Here we search for the thickness of a film with (010) faces that gives Al3Ag (R-3m) a work function of 4.48 eV, to within 0.02 eV. The calculations are done with r2SCAN, using VASP. These calculations did not relax the structures themselves. The structures had already been relaxed with PBEsol. To answer this, we work with a short list of settings: 4.3, 5.8, 7.2 and 8.7 Å. No other settings can be used for the runs.

The search starts at 7.2 Å, where the result is 4.16 eV. The value is below the target. With only one result, we do not yet know which direction raises it, so we try 5.8 Å next and get 4.25 eV. We moved in the right direction, but not far enough. So we go on to 4.3 Å and get 4.48 eV. Because this is within the tolerance, the search is finished after three runs.